**Finding the biaxial strain in the (10-10) plane that gives WC (WC type) the density we want**

We want the biaxial strain in the (10-10) plane at which the density of WC (WC type) reaches 15.29 g/cm³, within 0.03 g/cm³, and we find it with r2SCAN calculations in the unnamed plane-wave code. The settings we can actually compute are 0, +0.75, +1.5 and +2.25 %, and that is the full list.

The first run, at 0 %, gives 15.61 g/cm³. Right now we are too high. Here the physics helps: stretching a crystal usually lowers its density. That points us to +0.75 %, which gives 15.44 g/cm³. We take a linear estimate through the last two runs: about +1.41 %. The nearest available setting, +1.5 %, gives 15.28 g/cm³. That falls inside the tolerance around the target, and we are done after three runs.

This table collects the runs described above, in the order we did them.

<table>
<tr><th>strain (%)</th><th>density (g/cm³)</th></tr>
<tr><td>0</td><td>15.61</td></tr>
<tr><td>0.75</td><td>15.44</td></tr>
<tr><td>1.5</td><td>15.28</td></tr>
</table>